# Choosing among crystals of space group R-3c by minimum direct gap

The task is to find, among 16 crystals of space group R-3c, one with a minimum direct gap of 3.40 eV within 0.20 eV. Candidates are calculated one after another using mBJ in VASP 6.6.1. Each crystal structure was first relaxed with PBEsol, and the calculations were then performed on the relaxed structures. For every candidate, the mean atomic mass is already known and is given in the following table.

```json
[
  {"candidate": "Ga2O3", "mean atomic mass (u)": 37},
  {"candidate": "TiZnO3", "mean atomic mass (u)": 32},
  {"candidate": "LaLuO3", "mean atomic mass (u)": 72},
  {"candidate": "AlInO3", "mean atomic mass (u)": 38},
  {"candidate": "LiNO3", "mean atomic mass (u)": 14},
  {"candidate": "LiBiO3", "mean atomic mass (u)": 53},
  {"candidate": "In2O3", "mean atomic mass (u)": 56},
  {"candidate": "AlGaO3", "mean atomic mass (u)": 29},
  {"candidate": "AlBiO3", "mean atomic mass (u)": 57},
  {"candidate": "AlH3", "mean atomic mass (u)": 8},
  {"candidate": "LiPO3", "mean atomic mass (u)": 17},
  {"candidate": "InBO3", "mean atomic mass (u)": 35},
  {"candidate": "LaAlO3", "mean atomic mass (u)": 43},
  {"candidate": "NiCO3", "mean atomic mass (u)": 24},
  {"candidate": "Al2O3", "mean atomic mass (u)": 20},
  {"candidate": "Ca4PdSe6", "mean atomic mass (u)": 67}
]
```

For crystals of space group R-3c, previous calculations suggest that as the mean atomic mass rises, the minimum direct gap tends to fall. We choose the next candidate on that basis.

1. We start with LiBiO3. Its minimum direct gap is calculated to be 1.33 eV.
2. Too low. A lower mean atomic mass should help, so TiZnO3 is next, with a mean atomic mass of 32 u. It gives 3.33 eV.

As this falls within the tolerance, the search ends with this crystal, after two runs in total.